### Matching a wanted net spin moment per atom within films that contain copper

This search looks among 10 films that contain copper for one whose net spin moment per atom is 0.53 μB within 0.02 μB, calculating candidates one by one with r2SCAN in VASP. All structures had previously been relaxed with PBE, a different method from the one used for the properties. Values of the density of states near the Fermi level from earlier calculations are available for all candidates and appear in the table that follows.

| candidate | crystal structure | film | DOS within 0.2 eV of the Fermi level (states/eV per atom) |
|---|---|---|---|
| Na2CuO2(010) | Immm | 9.1 Å | 0.11 |
| NiCuRu(110) | I4mm | 7.3 Å | 1.02 |
| Al3Co5Cu5Sn2(100) | – | 7 Å, Sn at the surface | 0.59 |
| AlCoCu(110) | half-Heusler | 3.9 Å | 0.55 |
| CoCu(11-20) | R-3m | 7.5 Å | 0.62 |
| Co3Cu2(001) | Immm | 6.3 Å | 0.69 |
| CoNiCu(110) | I4mm | 3.5 Å | 0.79 |
| Al2CoCuRu2(100) | Cmmm | 8.2 Å | 0.81 |
| Co2Cu4Ag(100) | C2/m | 10.5 Å | 0.63 |
| CoNiCuSn(010) | P2_1/m | 4.3 Å | 0.69 |

The choice of candidates was guided by earlier results for films that contain copper, in which a higher density of states near the Fermi level mostly came with a larger net spin moment per atom.

Starting with Co3Cu2(001), the calculated net spin moment per atom is 1.09 μB. Since the result lies above the target, we turn to a crystal with a lower density of states near the Fermi level, namely Na2CuO2(010) (0.11 states/eV per atom), which yields 0.20 μB. Since the result lies below the target, we turn to a crystal with a higher density of states near the Fermi level, namely AlCoCu(110) (0.55 states/eV per atom), which yields 0.45 μB. This is too low, so a crystal with a higher density of states near the Fermi level comes next: Co2Cu4Ag(100), whose density of states near the Fermi level is 0.63 states/eV per atom. It gives 0.53 μB. This is the crystal that was sought, and the search ends here.